Selection by density from crystals of space group P4/mmm

The search covers 9 crystals of space group P4/mmm. Density is calculated successively with MACE-MPA-0 in MACE until a value within 0.20 g/cm³ of 8.13 g/cm³ is found. The candidates and their known mean atomic mass:

| candidate | mean atomic mass (u) |
|---|---|
| Y2MgSnO6 | 41.7 |
| CsKNb2O6 | 45.4 |
| CaZrSO2 | 39.1 |
| YGa5Co | 70.9 |
| NaCa2Nb3O10 | 33.9 |
| HfTiGe2O6 | 46.8 |
| CoNi6Cu | 59.3 |
| Sc2InN3 | 41.1 |
| CoNiPd2 | 82.6 |

For crystals of space group P4/mmm, earlier results indicate that the density is mostly higher where the mean atomic mass is higher. Candidates are selected accordingly.

The search starts with Y2MgSnO6, which gives 5.53 g/cm³.

Too low. Next candidate with a higher mean atomic mass: CoNi6Cu (59.3 u), result 8.90 g/cm³.

This is too high, so a crystal with a lower mean atomic mass is next: HfTiGe2O6, with 46.8 u. It gives 6.00 g/cm³.

No untried candidate has a mean atomic mass in the interval from 46.8 u to 59.3 u, which is where the results so far and the search rule place the wanted crystal. The search therefore ended without finding it. The closest result was 8.90 g/cm³, obtained for CoNi6Cu.